We look for the biaxial strain in the (010) plane that gives SrCaTi2O6 (Cmcm) a volume per atom of 11.173 Å³, within 0.010 Å³. Each run is a PBEsol calculation in VASP 6.6.1. Runs were possible at a fixed set of settings only. These were -2.25, -1.5, -0.75 and 0 %.

At 0 %, the calculation gives 11.456 Å³.

It is known that stretching a crystal usually gives it more volume. With the value too high, the search turns to -0.75 %. The result there is 11.357 Å³.

A linear estimate from the last two results points to about -2.14 %. We run the closest setting, -2.25 %, and get 11.172 Å³.

The value is within the tolerance. No further runs are needed.

The table below lists every run described above, in the order they were made.

```
strain (%)  volume per atom (Å³)
0                         11.456
-0.75                     11.357
-2.25                     11.172
```